**AlAs (rock salt): share of Al replaced by Ga required for a given volume per atom**

This search determined the share of Al replaced by Ga at which the volume per atom of AlAs (rock salt) equalled 18.71 Å³ within 0.05 Å³, using PBE in VASP. At no setting other than 0, 25, 50, 75 and 100 % was a run possible.

The search began at 50 %, where the calculation gave 19.14 Å³. The value lay above the target. Since a single run gave no direction, a second was made at 75 %, giving 19.38 Å³. From the last two runs, a linear estimate placed the target at roughly 5 %. The nearest setting available was 0 %, which gave 18.69 Å³. The result lay within the tolerance around the target of 18.71 Å³, so no further run was made.